# Matching a required minimum direct gap among crystals that contain tin

Task: find which of 9 crystals that contain tin has a minimum direct gap of 4.559 eV, within 0.200 eV. Minimum direct gap is calculated one candidate at a time with GLLB-SC in GPAW. Structural relaxation was done separately, with r2SCAN, before these runs.

The candidates, with their known mean atomic mass:

| candidate | mean atomic mass (u) |
|---|---|
| Sr2SnS4 (Ama2) | 60 |
| SnPbI2F2 (P4mm) | 103 |
| HfSnS3O (Cm) | 68 |
| SnPbO3 (cubic perovskite) | 75 |
| Ge3SnTe4 (C2/m) | 106 |
| MgSnTeSe (P3m1) | 87 |
| Cs2SnI3Br3 (R3m) | 112 |
| Si3SnO8 (C2/m) | 28 |
| SrGaSnH (P3m1) | 69 |

Earlier results for crystals that contain tin mostly pair a higher mean atomic mass with a smaller minimum direct gap. The next candidate is chosen on that basis.

Starting with Ge3SnTe4, the calculated minimum direct gap is 0.591 eV.

Sr2SnS4 follows, chosen for its lower mean atomic mass of 60 u. Result: 4.587 eV.

The result lies within the tolerance, so the search stops at this crystal.